Target mean nearest-neighbour distance of SnO2 (rutile) and the corresponding biaxial strain in the (001) plane

The question is at which biaxial strain in the (001) plane the mean nearest-neighbour distance of SnO2 (rutile) comes to 1.9919 Å, within 0.0020 Å. It was answered by calculations with rigid-ion Morse using LAMMPS 22 Jul 2025. No settings other than -2.4, -1.6, -0.8 and 0 % can be used in the calculations.

The first run, at 0 %, gave 2.0393 Å. The result up to this point was too high. This, together with the fact that stretching a crystal usually moves its atoms apart, led to −1.6 % being calculated next, and 2.0080 Å was obtained. A straight line through the last two runs reaches the target at about −2.42 %. The nearest available setting, −2.4 %, gave 1.9930 Å. This result is within the tolerance, so the search was concluded.